**Pressure needed for the target volume per atom of Si2GeN4 (R3m)**

This report tracks a search for the pressure that brings the volume per atom of Si2GeN4 (R3m) to 9.088 Å³ within 0.020 Å³, using CHGNet 0.3.0 in the chgnet package. Calculations can be run at 0, 2.5, 5, 7.5 and 10 GPa and at no other settings.

The first run, at 2.5 GPa, gives 8.994 Å³.

The value so far is too low. Since pressure lowers the volume per atom, the next run used 0 GPa, which gave 9.097 Å³. This meets the target: 0 GPa, with 9.097 Å³, after two runs.